Which of 9 crystals that contain arsenic has a mean nearest-neighbour distance of 1.8271 Å, within 0.0300 Å? The mean nearest-neighbour distance is calculated with LDA in CP2K, one candidate at a time.

For every candidate, the mean atomic mass is already known:

```
candidate,mean atomic mass (u)
B4As3N (P-43m),35
Ga2In2AsP3 (Amm2),67
MgSnAsP (I2_12_12_1),62
Ga4AsP3 (P-43m),56
Zr2AsN (P4/mmm),68
Zn5CdAs4 (P-42m),74
InB3As2N2 (P3m1),41
AlIn2AsN2 (Cm),60
CaAlAsO (P6_3mc),39
```

Among crystals that contain arsenic, a higher mean atomic mass usually goes with a larger mean nearest-neighbour distance. The search uses this as a guide.

First up is Ga2In2AsP3, with a result of 2.4144 Å. That is too high, so the next candidate should have a lower mean atomic mass. The choice is CaAlAsO, whose mean atomic mass is 39 u. It gives 2.0575 Å. The result is too high. The next pick is B4As3N, with a lower mean atomic mass of 35 u. It returns 1.8184 Å. The result falls within the tolerance. This is the crystal the search set out to find.